Calculations with PBEsol in GPAW 26.7.0 are used to find, among 11 crystals that contain indium, one with a minimum direct gap of 2.18 eV within 0.07 eV. Each calculation treats a single candidate. The structures used here are those obtained earlier by relaxation with PBE.

The table below gives the known mean atomic mass of every candidate.

| candidate | structure | mean atomic mass (u) |
|---|---|---|
| Cs2NaInF6 | Fm-3m | 51.76 |
| AlIn3N4 | P-43m | 53.43 |
| AlInO3 | R3c | 37.96 |
| Y3Al3In2N8 | Cm | 43.09 |
| GaInBi2O6 | P-6m2 | 69.85 |
| AlGaIn2O6 | R3 | 42.23 |
| Sc2InN3 | Immm | 41.13 |
| Sc2GaInS6 | R3 | 46.68 |
| AlIn2As2P | Cm | 72.91 |
| GaIn2BiSe6 | R3 | 98.22 |
| GaInO3 | R3c | 46.51 |

Among crystals that contain indium, a higher mean atomic mass has mostly gone with a smaller minimum direct gap in earlier results, and the choice is made accordingly. Starting with GaInO3, one obtains 1.43 eV. The result falls short of the target. The next candidate is therefore AlInO3, whose mean atomic mass is lower at 37.96 u. Its result is 2.21 eV. The crystal thus meets the target of 2.18 eV, and no further candidate is examined.